# Crystals of three elements: selection by band gap

A search was made among 13 crystals of three elements for a band gap of 1.06 eV, within 0.05 eV, with each candidate calculated in turn using PBEsol+D3(BJ) in SIESTA. The crystal structures had been relaxed beforehand with r2SCAN+D3(BJ).

The mean atomic mass of each candidate was already known and is listed in the following table.

| candidate | structure | mean atomic mass (u) |
|---|---|---|
| AlIn7Se8 | Cm | 91 |
| Ge3As2P | C2/m | 66 |
| Ga2SeS | P-3m1 | 63 |
| GaInSe2 | P-6m2 | 86 |
| InBi3S6 | R3m | 93 |
| Bi3SbTe6 | Cm | 151 |
| Al5In3Se8 | Cm | 69 |
| Ga4SeS3 | Cm | 57 |
| In2SeS | Cm | 85 |
| GaInS3 | Cmc2_1 | 56 |
| AlB3N4 | Imm2 | 14 |
| Al3InSe4 | Cm | 64 |
| B2PN | Cmm2 | 17 |

The choice of candidates was guided by earlier results for crystals of three elements, in which the band gap was mostly smaller where the mean atomic mass was higher.

For Bi3SbTe6, the first candidate, the calculated band gap was 0.36 eV. Being too low, the result led to the choice of InBi3S6, a crystal with a lower mean atomic mass of 93 u, which yielded 0.86 eV. By a linear estimate from the two latest results, the target corresponds to a mean atomic mass of about 70 u. The closest remaining candidate, Al5In3Se8 at 69 u, yielded 1.11 eV. This result identified the crystal that had been sought, after three runs.